Our aim was to find a candidate among 13 hafnium vacancies with a defect formation energy within 0.600 eV of 6.444 eV. The calculations were done one crystal at a time in VASP 6.6.1 with PBE.

Earlier calculations give us the maximum shift of a host atom of each candidate, listed in the following table.

| candidate | crystal structure | defect | max. shift of a host atom (Å) |
|---|---|---|---|
| Zr2HfN3 | P-3m1 | Hf vacancy, cell of 35 atoms | 0.1 |
| Hf4C3N | Pm-3m | Hf vacancy (next to 4 C and 2 N), cell of 31 atoms | 0.1 |
| Hf2SiSnO8 | I-4m2 | Hf vacancy (4-fold site), cell of 23 atoms | 0.2 |
| HfIr3 | Cu3Au type | Hf vacancy, cell of 31 atoms | 0.1 |
| Hf2CN | P4/mmm | Hf vacancy (next to 4 C and 2 N), cell of 31 atoms | 0.1 |
| Hf3CN2 | P-3m1 | Hf vacancy (next to 3 C and 3 N), +0.8% biaxial strain in the (0001) plane, cell of 23 atoms | 0.1 |
| HfMoC | P3m1 | Hf vacancy, cell of 26 atoms | 0.1 |
| BaHfFe2Si2 | P4mm | Hf vacancy, cell of 23 atoms | 0.1 |
| Hf4TiCN4 | R3m | Hf vacancy (site 4 of 4), cell of 29 atoms | 0.1 |
| HfO2 | P4_2/nmc | Hf vacancy, cell of 23 atoms | 0.2 |
| Hf2TaC3 | I4/mmm | Hf vacancy, cell of 29 atoms | 0.1 |
| Hf2S | P6_3/mmc | Hf vacancy, cell of 23 atoms | 0.1 |
| Hf | hcp | Hf vacancy, cell of 35 atoms | 0.0 |

Earlier results for hafnium vacancies show that those with a larger maximum shift of a host atom mostly have a higher defect formation energy. We used this to guide which candidate to try. First we calculated the Hf vacancy in HfO2: 16.142 eV. This is too high, so next we tried a crystal with a smaller maximum shift of a host atom: the Hf vacancy in Hf4C3N, whose maximum shift of a host atom is 0.1 Å. It gives 6.584 eV. This crystal fits the target of 6.444 eV, and the search ends after two runs.